**Finding a crystal with a target effective electron mass among crystals of space group P3m1**

The aim is to find, among 8 crystals of space group P3m1, one with an effective electron mass of 0.49 mₑ to within 0.01 mₑ. Each candidate is calculated in turn with r2SCAN+rVV10 in the unnamed code.

For each candidate, the minimum direct gap is known from earlier calculations and is shown below.

| candidate | minimum direct gap (eV) |
|---|---|
| GaB2SbAs2 | 0.54 |
| Si3CO8 | 5.70 |
| GeBiSb3S7 | 0.65 |
| Al2AsP | 2.55 |
| ZnPbSe2 | 1.64 |
| Ga3InSe4 | 1.13 |
| GeBi3SbTe7 | 0.65 |
| Al4Se3S | 2.72 |

Among crystals of space group P3m1, a larger minimum direct gap has mostly gone with a larger effective electron mass in earlier results, and the search uses this as a guide. The calculation for GeBi3SbTe7, the first candidate, yields an effective electron mass of 0.16 mₑ. The value is short of the target, so we pick Al4Se3S, whose minimum direct gap is larger at 2.72 eV. The calculation gives 0.49 mₑ. The result is close enough to 0.49 mₑ, and this crystal completes the search.